For MoSiGe (I4mm), the strain along [110] under uniaxial stress is to be found at which the density comes to 7.76 g/cm³ ± 0.01 g/cm³. Each setting is calculated with PET-OMAD-S in UPET. Calculations are available only at the following settings: 0, +1.5, +3 and +4.5 %.

The first run, at +4.5 %, gives 7.51 g/cm³.
Because stretching a crystal usually lowers its density, a result that is too low tells us which side to search next. The protocol takes +3 % and obtains 7.59 g/cm³.
A straight line through the last two runs reaches the target at about -0.2 %. The nearest available setting is 0 %, which gives 7.76 g/cm³.
With this the target of 7.76 g/cm³ is met within the tolerance, and the search is complete.